**A chosen estimated Vickers hardness sought among crystals of space group P3m1**

Among 8 crystals of space group P3m1, one with an estimated Vickers hardness of 2.5 GPa, within 0.2 GPa, was to be found. Candidates were calculated one at a time with CHGNet 0.3.0 in the chgnet package.

For each candidate the mean nearest-neighbour distance was known beforehand from earlier calculations, as shown in the following table.

| candidate | mean nearest-neighbour distance (Å) |
|---|---|
| GaInAs2 | 2.544 |
| InAlN2 | 1.969 |
| Si2Ge | 2.393 |
| Ga2BAs3 | 2.279 |
| InAlSb2 | 2.748 |
| GaInN2 | 2.014 |
| Si2Sn | 2.496 |
| Al2BAs3 | 2.292 |

Earlier results for crystals of space group P3m1 show that those with a larger mean nearest-neighbour distance mostly have a lower estimated Vickers hardness, and this was used to guide the choice of candidates.

For InAlN2, the first candidate, the estimated Vickers hardness came out as 8.5 GPa. Too high a result was obtained, and the next candidate, GaInAs2, was picked for its larger mean nearest-neighbour distance of 2.544 Å. Its result is 0.4 GPa. From a straight line through the last two results, a mean nearest-neighbour distance of about 2.395 Å would be needed. Si2Ge, with 2.393 Å, is the closest of those left and gave 1.6 GPa. A straight line through the last two results puts the target at a mean nearest-neighbour distance of about 2.280 Å. Of the candidates left, Ga2BAs3 comes nearest (2.279 Å), and it gave 2.4 GPa. This agrees with the target of 2.5 GPa within the tolerance, and the search was concluded with this crystal. In total, four runs were made.